The question here is which biaxial strain in the (0001) plane brings the mean nearest-neighbour distance of Ga3InSe3S (P3m1) to 2.5169 Å, within 0.0010 Å. We answer it with vdW-DF-cx calculations in SIESTA. Runs are possible at -1, 0, +1 and +2 %, and at no other settings.

To begin with, a run at 0 % gives 2.5017 Å.

Physics gives a clear hint here, since stretching a crystal usually moves its atoms apart. As the value so far is too low, the next step is +2 %, which yields 2.5175 Å.

With this result inside the tolerance, the search is complete after two runs.

An interpolation between the runs suggests that exactly 2.5169 Å would come at about +1.92 %.